Among 14 crystals of space group P4/mmm that contain oxygen, which one comes to a density of 6.5 g/cm³, within 0.2 g/cm³? To find out, PBEsol calculations are run in VASP 6.6.1, one crystal at a time. The table below gives the known mean atomic mass of each candidate.

| candidate | mean atomic mass (u) |
|---|---|
| KHf2InO6 | 60.69 |
| LiNb4O5F | 43.41 |
| ScPb2AsO6 | 63.03 |
| BaSr2Nb3O9 | 49.02 |
| YMgNO | 35.80 |
| NdV2PbO5 | 59.26 |
| Ca2ZrSnO6 | 38.61 |
| BaSr2Sn3O9 | 54.18 |
| LaEuMn2O6 | 49.67 |
| NaTi2BiO6 | 42.37 |
| Mg3ZnO4 | 25.29 |
| BaSnPb2O6 | 76.64 |
| Cs2BaV4O12 | 42.05 |
| La2ScTiO6 | 46.66 |

In previous results for crystals of space group P4/mmm that contain oxygen, the density is mostly higher when the mean atomic mass is higher. That trend guides which candidate to try.

1. The search begins with Cs2BaV4O12, whose density is 3.6 g/cm³.
2. The result is too low. We move to a crystal with a higher mean atomic mass, ScPb2AsO6 (63.03 u), which gives 8.4 g/cm³.
3. From the last two results, a straight line meets the target at a mean atomic mass of roughly 54.73 u. Among those left, BaSr2Sn3O9 is nearest with 54.18 u, and its result is 6.6 g/cm³.

That matches the target 6.5 g/cm³ within the tolerance, and the search ends after three runs.